We look for the pressure at which IrO2 (rutile) has a volume per atom of 10.403 Å³. A difference of 0.010 Å³ is allowed. The runs use PBEsol in the unnamed plane-wave code. The choice is limited to 0, 1.5, 3 and 6 GPa. A run at a setting in between is not possible.

At 0 GPa, the first run gives 10.510 Å³.

So far the result is too high. Because pressure lowers the volume per atom, the next setting is 3 GPa. It gives 10.405 Å³.

The value matches 10.403 Å³ within the tolerance, and no further run is needed.